This search covers 9 crystals of space group P4mm. The aim is a mean nearest-neighbour distance of 2.1878 Å, within 0.0300 Å, calculated with PBE+D3(BJ) in GPAW, one crystal after another.

The table below gives the mean atomic mass, known in advance, for each candidate.

| candidate | mean atomic mass (u) |
|---|---|
| Mn4Te3Se | 85.19 |
| Ba2GaAuBr8 | 98.38 |
| Zn2HgBiP | 114.26 |
| MgZrO3 | 32.71 |
| GaCuCl2F2 | 40.36 |
| Fe2PBr | 55.64 |
| CaZrI2O2 | 69.52 |
| Ga2BiSb | 117.55 |
| Ba2GaAuCl8 | 68.75 |

Earlier results for crystals of space group P4mm show that those with a higher mean atomic mass mostly have a larger mean nearest-neighbour distance. This guides the choice of candidates. Starting candidate CaZrI2O2. Result: 2.5184 Å. We need a lower value and turn to MgZrO3, with a lower mean atomic mass of 32.71 u. It returns 2.0027 Å. From the last two results, a straight line places the target at a mean atomic mass of about 45.92 u. GaCuCl2F2, with 40.36 u, lies closest and yields 2.1767 Å. This crystal is the one the search looks for, so it stops here.